### Selection among crystals of space group Pmmm of a crystal with a prescribed formation energy

One of 10 crystals of space group Pmmm with a formation energy of -0.35 eV/atom, within a tolerance of 0.01 eV/atom, is sought. The candidates are calculated in turn with PBEsol, using SIESTA. Values of the mean atomic mass, known beforehand for every candidate, are collected in the following table.

```
candidate    mean atomic mass (u)
Mg3SnTe2Se2                    76
Ti3VSi2Ge2                     49
ZrTa7Si8                       99
Ti3NbSi2Ge2                    55
Ti3TaSi2Ge2                    66
Al4CoNi2Ag                     49
ZrTiH2                         35
TaW3Si8                        80
CuPt3                         162
Mn2Ni3Pt3                     109
```

For crystals of space group Pmmm, a higher mean atomic mass has mostly been found to go with a higher formation energy in earlier results, and the choice of the next candidate is guided accordingly.

As the first candidate, TaW3Si8 is taken. Its formation energy comes out as -0.47 eV/atom. To raise the result, a crystal with a higher mean atomic mass is required, and Mn2Ni3Pt3, with 109 u, is selected. It gives -0.24 eV/atom. A straight line through the last two results places the target at a mean atomic mass of about 95 u. Of the candidates left, ZrTa7Si8 comes nearest, with 99 u, and it gives -0.35 eV/atom. With this, the crystal that was sought has been found.